### Selection of crystals of space group P-4m2 by basal-plane phonon-limited electron mobility at 300 K

Which of 12 crystals of space group P-4m2 has a basal-plane phonon-limited electron mobility at 300 K of 382 cm²/(V s), within a tolerance of 30 cm²/(V s)? To answer this, the basal-plane phonon-limited electron mobility at 300 K is computed for each candidate in turn with r2SCAN in VASP 6.6.1. For the mobility, the bands were fitted to HSE06 in VASP, and the electron–phonon couplings come from a GGA in Quantum ESPRESSO.

For each candidate the band gap is known from prior calculations, as set out below.

```
candidate	band gap (eV)
AlAgTe2	1.06
Al2CS	0.80
MgZnSe2	2.44
Si7Sn	0.46
MgCdS2	2.63
InBN2	1.12
Ca2SeS	3.50
MgCdTe2	1.99
AlAgSe2	1.30
Be2TeSe	2.28
AlGa2InAs4	0.87
MgCdSe2	2.04
```

Earlier results for crystals of space group P-4m2 show that those with a larger band gap mostly have a lower basal-plane phonon-limited electron mobility at 300 K, and this tendency guides the choice of candidates. The initial candidate, MgCdTe2, gives a value of 558 cm²/(V s). As the result is too high, MgCdSe2 is chosen next, its band gap of 2.04 eV being larger. It produces 385 cm²/(V s). With this value the search is complete, as this crystal meets the requirement.